The aim is to find the pressure at which the density of BP (zinc blende) equals 3.003 g/cm³ to within 0.010 g/cm³. Calculations were performed with PBE in GPAW. Calculations are available only at 0, 3, 6 and 12 GPa.

Starting at 0 GPa, the calculation gives 2.947 g/cm³.

The value obtained so far is too low, and pressure raises the density. The search therefore moved to 3 GPa, where the result is 3.001 g/cm³.

This value lies within the tolerance of the target, and the search stops here.